Goal: among 10 crystals of space group I4mm, find one with a density of 5.5 g/cm³ (tolerance 0.3 g/cm³). Each candidate is calculated separately in SIESTA 5.4.2 at the vdW-DF level.

The mean atomic mass, already known, is listed for each candidate:

```
candidate,mean atomic mass (u)
VWO5,45.0
Ir5Sn7,149.3
NbWO5,51.0
Ti2Cu3IrW2,105.8
Ti2Cu3RuW2,94.4
TiWO5,44.5
Ti2NiCu3W2,89.1
HfWO5,63.2
Ti2CoCu3W2,89.1
Ti2GePbO6,47.2
```

For crystals of space group I4mm, earlier results link a higher mean atomic mass with a higher density in most cases. Candidates are picked with this in mind.

The first calculation, for TiWO5, gives 4.1 g/cm³.

The result is below target. Next comes HfWO5, whose mean atomic mass is higher at 63.2 u, and it gives 5.3 g/cm³.

Close enough to 5.5 g/cm³, so this crystal is the answer. Stopped after two runs.